This search looks for the pressure that gives Li2TiWO6 (R3) a mean nearest-neighbour distance of 1.8673 Å ± 0.0010 Å. The runs are made with PBEsol in VASP 6.6.1. Results can be obtained at 0, 3, 6 and 9 GPa only.

The search starts at 6 GPa. The result is 1.8759 Å. So far the value is too high. It is known that pressure usually brings the atoms closer together. This points to 9 GPa as the next setting. The result is 1.8679 Å. The result is close enough to the target. No further runs are needed.